# Finding the biaxial strain in the (001) plane that gives NaSr2LaTi4O12 (P-42m) a target in-plane stress

Problem: find the biaxial strain in the (001) plane for which the in-plane stress of NaSr2LaTi4O12 (P-42m) is 2.26 GPa, within 0.50 GPa. Method: calculations with PET-OMat-S, carried out in UPET 0.3.1. Only the settings -1.6, -0.8, +0.8 and +1.6 % are available for the runs, so the answer has to be one of these.

The search begins with a run at −1.6 %, which gives −4.92 GPa.

The value so far is too low. Since more stretching needs more tensile stress, the next setting to try is +0.8 %, which gives 2.29 GPa.

The search is therefore complete after two runs, with the result within the tolerance.